# Solving for the biaxial strain in the (11-20) plane at which Zn2CdS3 (P3m1) reaches a target minimum direct gap

At which biaxial strain in the (11-20) plane does the minimum direct gap of Zn2CdS3 (P3m1) come to 1.25 eV, within 0.01 eV? We answer this with PBEsol calculations in VASP. The search is limited to the settings 0, +0.8, +1.6 and +2.4 %.

First run: at 0 %, the value is 1.41 eV. An extreme setting was tried first. The value there is too high. Only one direction is left open. Setting +0.8 % is run next. It yields 1.33 eV. A straight line through the last two runs reaches the target at about +1.60 %. The nearest available setting is +1.6 %. It gives 1.25 eV. This is close enough. The search is complete after three runs.